For Ga (Cmce) I look for the thickness of a film with (001) faces that brings the work function to 4.149 eV, give or take 0.006 eV, using PBEsol in SIESTA. I can only run the calculations at 6.7, 9, 11.2 and 13.4 Å.

At 13.4 Å the first run gives 4.034 eV. With the first run at an end of the range and its value too low, only settings on one side remain. I tried 9 Å and got 4.077 eV. Right direction, too small a step. Next run at 6.7 Å: 4.148 eV. The result matches the target of 4.149 eV closely enough, so I end the search.